At which strain along [001] under uniaxial stress does the uniaxial stress of ZrHfSe4 (I-4m2) reach 1.05 GPa, within 0.10 GPa? This is answered with PBEsol calculations in VASP 6.6.1. The available settings are limited to -3, -1.5, +1.5 and +3 %.

The search begins at -3 %, with a result of -1.28 GPa. The last result was too low. Given that more stretching needs more tensile stress, +1.5 % is chosen next. It yields 0.59 GPa. By a linear estimate the target lies at about +2.6 %. The next run is at the nearest available setting, +3 %: 1.05 GPa. This meets the target of 1.05 GPa within tolerance, so no further runs are needed.